This search determines the share of O replaced by S that gives WMoO4 (Cmmm) a density of states near the Fermi level of 0.32 states/eV per atom within 0.01 states/eV per atom. Each run is a PBEsol calculation in VASP 6.6.1. Only the following settings can be computed: 0, 25, 50, 75 and 100 %.

At 75 %, the first calculation gives 0.51 states/eV per atom.

The value is too high. A single run gives no direction, so a second run follows at 25 %, giving 0.39 states/eV per atom.

The change was in the right direction but too small. A run further on, at 0 %, gives 0.32 states/eV per atom.

The result lies close enough to the target of 0.32 states/eV per atom, so no further run is needed.